Which of 11 crystals of space group R3m has a maximum atomic spin moment of 3.9 μB, within 0.1 μB? The maximum atomic spin moment is calculated for one candidate at a time with PBE in CP2K 2026.2. Earlier calculations give the following densities of states near the Fermi level for the candidates.

```json
[
  {"candidate": "Mn2NiCuSb2", "DOS within 0.2 eV of the Fermi level (states/eV per atom)": 0.29},
  {"candidate": "HfCrNO", "DOS within 0.2 eV of the Fermi level (states/eV per atom)": 0.42},
  {"candidate": "FeAgSO", "DOS within 0.2 eV of the Fermi level (states/eV per atom)": 0.56},
  {"candidate": "TiV3O6", "DOS within 0.2 eV of the Fermi level (states/eV per atom)": 0.40},
  {"candidate": "VGe2Pb", "DOS within 0.2 eV of the Fermi level (states/eV per atom)": 0.60},
  {"candidate": "Mn2NiAuBi2", "DOS within 0.2 eV of the Fermi level (states/eV per atom)": 0.21},
  {"candidate": "CrCuAsI", "DOS within 0.2 eV of the Fermi level (states/eV per atom)": 0.18},
  {"candidate": "Al2CoCu2", "DOS within 0.2 eV of the Fermi level (states/eV per atom)": 0.62},
  {"candidate": "MgMnAs2", "DOS within 0.2 eV of the Fermi level (states/eV per atom)": 0.35},
  {"candidate": "ZrRuPb2O6", "DOS within 0.2 eV of the Fermi level (states/eV per atom)": 0.29},
  {"candidate": "CoNi3N", "DOS within 0.2 eV of the Fermi level (states/eV per atom)": 1.08}
]
```

In earlier results for crystals of space group R3m, those with a higher density of states near the Fermi level mostly showed a smaller maximum atomic spin moment. Candidates are chosen with this in mind.

For Mn2NiAuBi2, the first candidate, the maximum atomic spin moment comes out as 4.7 μB. Too high, so the search turns to a higher density of states near the Fermi level, choosing MgMnAs2 (0.35 states/eV per atom), which gives 3.9 μB. MgMnAs2 gives 3.9 μB, meeting the target after two runs.